### Search among crystals of two elements for a set density

Using VASP 6.6.1 with optB88-vdW, candidates among 12 crystals of two elements are calculated one by one until one has a density of 7.341 g/cm³, within 0.300 g/cm³. Listed below is the mean atomic mass of every candidate, known in advance.

\begin{tabular}{lrr}
\hline
candidate & structure & mean atomic mass (u) \\
\hline
NbZn2 & cubic Laves & 74.6 \\
NiBi & NiAs type & 133.8 \\
YRh & CsCl type & 95.9 \\
CoMo & CsCl type & 77.4 \\
TaMo & Cmmm & 138.4 \\
AgAu3 & Cu3Au type & 174.7 \\
TiSi2 & Fddd & 34.7 \\
ZrZn2 & cubic Laves & 74.0 \\
AuSb2 & fluorite & 146.8 \\
SnC5 & P3m1 & 29.8 \\
PtSe2 & Pnnm & 117.7 \\
Sb2Se3 & R-3m & 96.1 \\
\hline
\end{tabular}

For crystals of two elements, earlier results link a higher mean atomic mass with a higher density in most cases. Candidates are picked with this in mind.

1. For SnC5, taken first, the density is 5.588 g/cm³.
2. The result lies below the target. The next candidate therefore has a higher mean atomic mass: TiSi2, at 34.7 u, which gives 4.008 g/cm³.
3. For TiSi2 the value went the wrong way. The mean atomic mass alone does not decide the outcome. To bring the value up, CoMo is chosen (mean atomic mass 77.4 u, higher). Result: 9.574 g/cm³.
4. By a straight-line estimate the target lies at a mean atomic mass of about 60.3 u. Next is ZrZn2 (74.0 u), the closest left: 7.333 g/cm³.

It meets the target of 7.341 g/cm³. This is the crystal sought.